Calculations with PBEsol in GPAW are used to find the biaxial strain in the (001) plane at which the density of Ta2NbVS8 (Pmmm) equals 5.59 g/cm³ within 0.01 g/cm³. The choice is limited to -3, -2, -1 and 0 %, since calculations are possible at these settings and at no others.

Starting at 0 %, the result is 5.50 g/cm³. It is known that stretching a crystal usually lowers its density. Because the current value is too low, the next run used -2 % and obtained 5.70 g/cm³. A linear estimate puts the target at roughly -0.9 %, so the next run is at -1 %, the closest setting. It gives 5.60 g/cm³. Since the result is within the tolerance, the search ends.